Search over biaxial strain in the (001) plane for a chosen mean nearest-neighbour distance of CrMoGe2S2 (P2/m)

At which biaxial strain in the (001) plane does the mean nearest-neighbour distance of CrMoGe2S2 (P2/m) come to 2.3544 Å, within 0.0020 Å? This was determined from PET-OMat-S calculations in UPET. Calculations can be carried out at -3, -1.5, 0, +1.5 and +3 % only.

The first run, at 0 %, gives 2.3625 Å.

The value so far is too high. Since stretching a crystal usually moves its atoms apart, the next run uses -1.5 %, which gives 2.3548 Å.

With this, the tolerance is satisfied and the search was stopped.